Target for Si3N4 (Fd-3m): lattice parameter a of 7.832 Å, tolerance 0.020 Å. The setting varied is share of Si replaced by Ge. Calculations use PBEsol in VASP. We can compute at 0, 16.7, 50, 83.3 and 100 %, and at no setting in between.

Run 1: 100 %, result 8.230 Å. Run one sat at the edge of the available settings and came out too high. With one side left to search, 50 % is next. Result: 7.981 Å. A straight line through the last two runs reaches the target near 20 %. Nearest available setting 16.7 % gives 7.830 Å. This result is close enough to 7.832 Å, and the search ends.